Calculations with TPSS in VASP are used to find the biaxial strain in its plane at which BiSbTe2S (single layer) has an electron affinity of 4.44 eV. A deviation of up to 0.02 eV is accepted. Relaxation of the structures was done earlier, using PBE. A run can be set up at -1, -0.5, 0, +0.5 and +1 %, but not at any other setting.

A first run at -0.5 % gives 4.35 eV.

That is too low. One run does not show which way to go, so a second run is made at 0 %. It gives 4.44 eV. This result is close enough to the target, so no further run is needed.